The task was to find the biaxial strain in the (001) plane at which the band gap of GeSnSe2 (Pmc2_1) reached 0.743 eV, within 0.020 eV. This was answered with calculations using G0W0@PBEsol in VASP. The calculations started from crystal structures that had been relaxed with rev-vdW-DF2. Only the settings -1.5, -0.75, 0 and +1.5 % were accessible to the calculations.

The search began with a run at -1.5 % and a result of 0.577 eV. The first result, obtained at the end of the available range, was too low. Only one direction was left to search, and 0 % was tried next. It gave 0.843 eV. A straight line through the last two runs reached the target at about -0.56 %. The nearest available setting was -0.75 %, which gave 0.733 eV. With this result inside the tolerance, the search was complete after three runs.